### Candidate search for a given minimum direct gap among crystals of space group R3m

Target: a minimum direct gap of 1.656 eV, within 0.100 eV, among 11 crystals of space group R3m. Candidates are calculated one at a time with PBEsol in GPAW 26.7.0. The mean atomic mass of each candidate is already known:

```
candidate  mean atomic mass (u)
Mg2PCl                       29
AgPO3                        37
VAlC2                        25
NaAsCO                       31
CaZnO2                       34
HfSiC2                       58
AlBPN                        21
ScInCdO4                     48
Cs2SI3Br3                   102
SnSeS                        77
Si3GeO8                      24
```

Among crystals of space group R3m, a higher mean atomic mass mostly goes with a smaller minimum direct gap, according to earlier results. The search uses this.

Starting with HfSiC2, the calculation gives 1.196 eV. Below target. ScInCdO4, whose mean atomic mass is lower at 48 u, gives 1.268 eV. The value is too low. AgPO3, with a lower mean atomic mass of 37 u, comes next and gives 1.338 eV. That is too low. Next comes a crystal with a lower mean atomic mass: NaAsCO, at 31 u. It gives 2.991 eV. The last two results, joined by a straight line, place the target near a mean atomic mass of 36 u. CaZnO2, with 34 u, is closest of those left. Result: 1.595 eV. This crystal matches the target of 1.656 eV. The search ends after five runs.